### Screening of crystals that contain mercury by bulk modulus

The task is to find a crystal with a bulk modulus of 29.52 GPa, within 1.00 GPa, among 12 crystals that contain mercury. Calculations run one by one with PET-OMat-S in UPET.

For each candidate, the mean nearest-neighbour distance is already known from earlier calculations. The values are:

```
candidate    structure  mean nearest-neighbour distance (Å)
CdHgTeS           P3m1                                2.654
ZnCd9Hg2S12         Cm                                2.527
Cd4HgTe5          Imm2                                2.871
Cd4Hg2Se3S3       P3m1                                2.611
Hg2Pd           P4/mmm                                2.842
LiHg         CsCl type                                2.887
Al3Ni12Hg       P4/mmm                                2.510
Hg4Se3S           P3m1                                2.670
HgTe          wurtzite                                2.886
Mg5HgS6           P3m1                                2.478
Cd4Hg2Se5S        P3m1                                2.663
MgHgTeSe           R3m                                2.720
```

Guide for this search: among crystals that contain mercury, those with a larger mean nearest-neighbour distance mostly have a lower bulk modulus. This comes from earlier results.

MgHgTeSe is calculated first. It gives 37.53 GPa. Too high. So the next pick has a larger mean nearest-neighbour distance. Hg2Pd, with 2.842 Å, gives 62.07 GPa. The result for Hg2Pd moved away from the target, against the rule of thumb. The mean nearest-neighbour distance is not all that counts. The search goes on. Since the result is too high, the next candidate has a larger mean nearest-neighbour distance: LiHg, at 2.887 Å, giving 29.51 GPa. This crystal fits. The search is complete after three runs.